Exercise: which of 10 films that contain antimony has an ionisation energy of 4.6 eV, within 0.1 eV? The ionisation energy is calculated with PBE in Quantum ESPRESSO 7.5, one candidate at a time. The table lists the band gap for each candidate. These values come from earlier calculations.

| candidate | crystal structure | film | band gap (eV) |
|---|---|---|---|
| Al6Sb2AsP3(100) | C2 | 18.4 Å | 0.8 |
| Al3Sb2As(11-20) | P3m1 | 6.4 Å | 0.2 |
| AlGa2SbP2(11-20) | P3m1 | 8.1 Å | 1.0 |
| Al5SbAs3P(11-20) | R3m | 4.1 Å | 1.9 |
| InSbTe3(010) | Cc | 12.2 Å | 0.9 |
| Al2Ga2SbAs3(11-20) | R3m | 8.3 Å | 1.0 |
| Al4GaSb2As3(11-20) | R3m | 4.2 Å | 1.6 |
| In5Sb3As2(100) | I-4m2 | 6.9 Å | 0.3 |
| GaAlSb2(11-20) | P3m1 | 8.8 Å | 1.0 |
| In2SbP(11-20) | R3m | 8.9 Å | 0.8 |

For films that contain antimony, earlier results link the two properties: a larger band gap mostly comes with a higher ionisation energy. This tells us which candidate to try.

1. The search begins with Al4GaSb2As3(11-20), which gives 5.3 eV.
2. The value exceeds the target. Next is In5Sb3As2(100), with a smaller band gap, namely 0.3 eV. The calculation gives 4.6 eV.

This is the crystal sought. We found it after two runs.